The strain normal to the plane of ZnO (wurtzite) as a function of biaxial strain in the (10-10) plane, and where it hits the target

At which biaxial strain in the (10-10) plane does the strain normal to the plane of ZnO (wurtzite) reach 2.77 %, within 0.30 %? We answer this with PET-OMat-S+D3(BJ) calculations in UPET 0.3.1. The settings available for the runs are -2.4, -1.2, +1.2 and +2.4 %, and no others.

We start at −1.2 % and get 1.39 %.

Our value is too low, and a crystal that is stretched in a plane usually gets thinner across it. The search therefore moves to −2.4 %, where we get 2.80 %. This is within the tolerance, so the search ends here.